# Search over biaxial strain in the (001) plane for the target volume per atom of TiWO5 (Pm)

For TiWO5 (Pm), the biaxial strain in the (001) plane is varied until the volume per atom equals 11.76 Å³ within 0.03 Å³. Each run is an r2SCAN calculation in VASP. Runs are available only at the following settings: -2, -1, 0, +1 and +2 %.

Starting at -1 %, the calculation gives 11.81 Å³.

Stretching a crystal usually gives it more volume. With the value too high, this points to -2 % as the next setting. Result: 11.68 Å³.

The results for the adjacent settings -2 % and -1 % enclose 11.76 Å³, yet each lies outside the tolerance. The closest result belongs to -1 % and amounts to 11.81 Å³. Joining the two results by a straight line gives an estimate of about -1.4 % for the target.